The target is an ionisation energy of 5.2 eV for Al2PN (P3m1), with an accepted deviation of 0.1 eV. The required thickness of a film with (11-20) faces is found from a series of r2SCAN calculations in VASP 6.6.1. The available settings are limited to 3.5, 5.2, 6.9 and 8.6 Å, and no runs are possible at other values.

Starting at 3.5 Å, the first result is 6.0 eV.

The first run was made at the extreme setting of the range, and the value obtained there was too high. Only settings on one side remain, so 5.2 Å is run next. It gives 5.6 eV.

To continue the change that moved the value toward the target, the next run is placed at 8.6 Å. The result is 5.2 eV.

This result is accepted as within the tolerance, and the search is concluded.